## Finding the crystal among crystals of three elements with the wanted band gap

Among 10 crystals of three elements, we are looking for a band gap of 2.0 eV, within 0.1 eV, calculating one candidate after another with r2SCANh in VASP 6.6.1. Before these calculations, we relaxed all structures with r2SCAN. For guidance we have the mean atomic mass of all candidates, as follows:

```
candidate  structure  mean atomic mass (u)
Hf3GeO8         Pmmm                  61.3
GaAlN2          P3m1                  31.2
Ga3SbAs2        Imm2                  80.1
TiRuO3           R3c                  39.4
VAgO3            R-3                  41.4
Cd2SeS          P3m1                  84.0
AgNbO3           R-3                  49.8
Cd6SeS5           Cm                  76.1
Sc2GeO5         C2/c                  30.3
Mg2SeS          P3m1                  39.9
```

In earlier results for crystals of three elements, those with a higher mean atomic mass have tended to show a smaller band gap, and we use that to choose the next candidate.

The search opens with Ga3SbAs2. Its band gap is 1.0 eV. That is too low, so we moved to a crystal with a lower mean atomic mass: Hf3GeO8, at 61.3 u. It gives 3.1 eV. A straight line through the last two results puts the target at a mean atomic mass of about 71.1 u. Of the candidates left, Cd6SeS5 comes closest, with 76.1 u, and it gives 2.0 eV. So this is the crystal we were looking for, and the search ends after three runs.